Adjusting biaxial strain in the (001) plane to reach a chosen band gap in BaSrZr2O6 (Amm2)

The band gap of BaSrZr2O6 (Amm2) should come to 3.08 eV (tolerance 0.03 eV). The biaxial strain in the (001) plane is varied, and each setting is calculated with PBEsol in Quantum ESPRESSO 7.5. We can set up runs at 0, +1.5, +3 and +4.5 % and at no other setting.

Beginning with 0 %, the value comes out at 3.24 eV.

With the first run at the end of the range and the result too high, the search can only go one way. +1.5 % comes next and gives 3.08 eV.

This meets the target of 3.08 eV. Search ends.